The task is to find the shear strain between [1-100] and [11-20] at which ZrHfSe4 (P-3m1) has a band gap of 0.31 eV, within 0.01 eV, using r2SCAN in VASP. The structures were relaxed beforehand with PBE+D3(BJ). The choice is limited to 0, +1.2, +2.4 and +3.6 %, since runs are possible only there.

The first result, at 0 %, is 0.42 eV.

At the first setting, which lies at one end of those available, the value is too high. It follows that the next candidate is +1.2 %. This run gives 0.39 eV.

Through the last two results, a straight line meets the target at about +4.4 %, so the next run is at +3.6 %. It gives 0.31 eV.

This meets the target of 0.31 eV within the tolerance after three runs.